## Which of the crystals of 5 elements reaches a target minimum direct gap

The target is a minimum direct gap of 0.569 eV, with a tolerance of 0.090 eV. We compute candidates from 11 crystals of 5 elements one after the other, using PBEsol in GPAW.

Before the search starts, we list the mean nearest-neighbour distance of each candidate from earlier calculations.

| candidate | structure | mean nearest-neighbour distance (Å) |
|---|---|---|
| NaCaHfNbO6 | F-43m | 2.1458 |
| NaPTeH2O3 | Cm | 1.5281 |
| NaScHfTiO6 | F-43m | 2.0946 |
| NaHfNbPbO6 | F-43m | 2.1583 |
| KCaZrTaO6 | F-43m | 2.1644 |
| Na2ZnSnSe3S | Cm | 2.5438 |
| Ge3Sn3Te3SeS2 | Cm | 2.7950 |
| BaCdWMoO8 | I-4 | 1.9036 |
| ZrHfTiPb3O9 | P3m1 | 2.0728 |
| Rb2Ti2Au2PN3 | Fmm2 | 2.1512 |
| ZnBe3Cd2Te3Se3 | P31m | 2.3653 |

Among crystals of 5 elements, a larger mean nearest-neighbour distance has mostly gone together with a smaller minimum direct gap in earlier results, and the search makes use of this.

The first candidate is KCaZrTaO6, and its minimum direct gap comes out as 2.689 eV. Since the result is too high, we go to a larger mean nearest-neighbour distance: Na2ZnSnSe3S, at 2.5438 Å, gives 0.592 eV. With its value inside the tolerance around the target of 0.569 eV, this crystal completes the search after two runs.